Search over share of Pt replaced by Pd for a given density in Pt2Mo (Immm)

For Pt2Mo (Immm), the share of Pt replaced by Pd that gives a density of 13.4 g/cm³, within 0.3 g/cm³, is sought here with EAM in LAMMPS. Calculations can be carried out only at the following settings: 0, 37.5, 62.5 and 87.5 %.

The search starts at 0 %, which gives 17.5 g/cm³. With the first run at the end of the available range and its result too high, all remaining candidates lie on one side. 62.5 % is tried next and gives 13.4 g/cm³. This meets the target of 13.4 g/cm³ within the tolerance, and no further runs are needed after two runs.